At what share of Be replaced by Mg does Be5CdTe6 (P31m) have a maximum zone-centre vibration frequency of 339.93 cm⁻¹, within 30.00 cm⁻¹? r2SCAN runs in the unnamed code are used to find out. The available settings are 0, 20, 60, 80 and 100 %, and nothing in between can be run.

The first run, at 60 %, gives 429.69 cm⁻¹. Too high so far. With a single point the direction is unknown, so 80 % is tried next, giving 400.66 cm⁻¹.

Right direction, too short a step. Moving on to 100 % gives 261.59 cm⁻¹. No setting hits the target. 80 % and 100 % are neighbours, and 339.93 cm⁻¹ lies between their results, but neither result is within the tolerance. Closest is 80 %, with 400.66 cm⁻¹. A straight line between the two reaches 339.93 cm⁻¹ at about 89 %.